The task is to find which of 12 crystals that contain niobium has a formation energy of -1.061 eV/atom, within 0.040 eV/atom. We calculate the formation energy for one candidate at a time with r2SCAN+D3(BJ) in the unnamed plane-wave code. For each candidate, the mean nearest-neighbour distance is known from previous calculations:

| candidate | structure | mean nearest-neighbour distance (Å) |
|---|---|---|
| NbWMo2Se8 | Pmm2 | 2.54 |
| Nb2SeS3 | P3m1 | 2.49 |
| Nb2TeS3 | Pmn2_1 | 2.52 |
| Nb3ReSe8 | Cm | 2.56 |
| NbW3Se8 | Pmm2 | 2.54 |
| NbCuRhRu | P4mm | 2.61 |
| NbBO4 | I4_1/amd | 1.56 |
| TiTaNb2N4 | P3m1 | 2.17 |
| NbIr2BiS8 | Pmn2_1 | 2.42 |
| Nb5CN4 | R-3m | 2.19 |
| Nb2Te3Se | P3m1 | 2.73 |
| TiNbCN | P4/mmm | 2.16 |

Earlier results for crystals that contain niobium show that those with a larger mean nearest-neighbour distance mostly have a higher formation energy. We use this to guide the choice.

The search begins with Nb2Te3Se. Its formation energy is -0.623 eV/atom.

Too high. We pick NbWMo2Se8, whose mean nearest-neighbour distance is smaller at 2.54 Å, and obtain -0.768 eV/atom.

A linear estimate from the last two results points to a mean nearest-neighbour distance of roughly 2.16 Å. The closest candidate left is TiNbCN, at 2.16 Å, which gives -1.301 eV/atom.

From a straight line through the last two results, the target should sit at a mean nearest-neighbour distance of about 2.33 Å. NbIr2BiS8, with 2.42 Å, is the nearest remaining candidate and gives -0.657 eV/atom.

Fitting a straight line to the last two results gives a mean nearest-neighbour distance of about 2.26 Å. The best match left is Nb5CN4 (2.19 Å), which comes out at -1.094 eV/atom.

That matches the target within the tolerance, and the search ends with this crystal.